# A screen of crystals that contain gallium by c-axis phonon-limited resistivity at 300 K

Here the question is which of 12 crystals that contain gallium gives a c-axis phonon-limited resistivity at 300 K of 23.4 μΩ cm. A deviation of 2.0 μΩ cm is allowed. The c-axis phonon-limited resistivity at 300 K is calculated candidate by candidate, using r2SCAN in the unnamed code. We start from known values. Earlier calculations give the Drude plasma energy of all candidates, listed here.

```
candidate  structure  Drude plasma energy (eV)
Hf2GaC          R-3m                       4.6
BaMgGa3        I-4m2                       4.1
GaMo2C           R3m                       5.1
BaGa3Pt         I4mm                       5.1
AlGa2Co2       P-3m1                       4.9
AlGa2AsN2       P3m1                       2.5
AlGaIr2       P4/mmm                       4.6
SrGa2Ag3      P6/mmm                       5.3
Li3Ga2          R-3m                       5.7
GaAg         WC type                       7.8
AlGaRu2       P4/mmm                       7.4
AlGaNi2       P4/mmm                       7.3
```

The choice is guided by earlier results. In crystals that contain gallium, the Drude plasma energy and the c-axis phonon-limited resistivity at 300 K mostly move in opposite directions. A higher Drude plasma energy points to a lower c-axis phonon-limited resistivity at 300 K.

The search begins with Li3Ga2. The c-axis phonon-limited resistivity at 300 K is 15.2 μΩ cm. That is too low. So the next crystal should have a lower Drude plasma energy. The choice is GaMo2C, with a Drude plasma energy of 5.1 eV. It gives 42.8 μΩ cm. Draw a straight line through the last two results. It reaches the target near a Drude plasma energy of 5.5 eV. The closest remaining candidate is SrGa2Ag3, with 5.3 eV. Its result is 22.0 μΩ cm. The search ends here. This crystal is the one sought.